Candidates: 13 tellurium-doped crystals that contain selenium. Target maximum gap near the Fermi level 1.629 eV ± 0.060 eV. One calculation per candidate, PBEsol, the unnamed code.

Earlier calculations give the following distance to the site's neighbours for the candidates.

```
candidate      crystal structure                             defect  mean distance to neighbours (Å)
Cd4Se3S                       Cm         Te-doped, cell of 32 atoms                             2.76
MgSe                   rock salt         Te-doped, cell of 54 atoms                             2.84
AlGa2In3Se3S3                  –  Te-doped, sheet, cell of 36 atoms                             2.77
Bi2SeO2                   I4/mmm         Te-doped, cell of 25 atoms                             3.56
K3NaSe2O8                  P-3m1         Te-doped, cell of 42 atoms                             1.82
Zn5HgSeS5                   P3m1         Te-doped, cell of 48 atoms                             2.55
NaCrSe2                     R-3m         Te-doped, cell of 28 atoms                             2.68
Ga2Se2S                     Imm2         Te-doped, cell of 45 atoms                             2.61
ThSeO                     P4/nmm         Te-doped, cell of 24 atoms                             3.29
Cd3SeS2                       Cm         Te-doped, cell of 36 atoms                             2.76
TaCu3Se4                   P-43m         Te-doped, cell of 32 atoms                             2.59
MgCdSeS                     Pmm2         Te-doped, cell of 32 atoms                             2.74
MgPSe3                         –  Te-doped, sheet, cell of 40 atoms                             2.42
```

The choice of candidates relies on earlier results for tellurium-doped crystals that contain selenium, in which a larger distance to the site's neighbours has mostly come with a smaller maximum gap near the Fermi level. First candidate: Te-doped Bi2SeO2. Maximum gap near the Fermi level: 0.299 eV. Below target, so smaller distance to the site's neighbours next: Te-doped MgSe, distance to the site's neighbours 2.84 Å, gives 1.628 eV. This is the crystal sought. Search closed.